We wish to identify which of 9 crystals of space group P4mm comes within 20 cm⁻¹ of a maximum zone-centre phonon frequency without LO shift of 291 cm⁻¹. Each candidate is calculated separately in UPET with PET-OMat-S. We start from earlier calculations, which provide the mean nearest-neighbour distance of each candidate. The following table summarizes them.

| candidate | mean nearest-neighbour distance (Å) |
|---|---|
| Fe4CoNi3 | 2.471 |
| MoBiN3 | 1.976 |
| CuPtMo2 | 2.648 |
| Ti2Ta2NiRu5 | 2.647 |
| TaInCoRu | 2.678 |
| NiPtIr3Si5 | 2.568 |
| Cs2KLiCl4 | 2.881 |
| TiRu2WN2 | 2.039 |
| BaTaAl4Au4 | 2.660 |

It helps to know a trend seen in earlier results for crystals of space group P4mm: a larger mean nearest-neighbour distance usually comes with a lower maximum zone-centre phonon frequency without LO shift. We rely on this trend when picking candidates. Our starting candidate is TaInCoRu, whose maximum zone-centre phonon frequency without LO shift is found to be 223 cm⁻¹. This is too low, so we next choose a crystal with a smaller mean nearest-neighbour distance: NiPtIr3Si5, whose mean nearest-neighbour distance is 2.568 Å. It gives 412 cm⁻¹. From a straight line through the last two results we estimate a mean nearest-neighbour distance of about 2.638 Å. The best match among the remaining crystals is Ti2Ta2NiRu5 (2.647 Å), for which we find 276 cm⁻¹. Its value matches the target of 291 cm⁻¹ within the tolerance, so this crystal is the one we sought.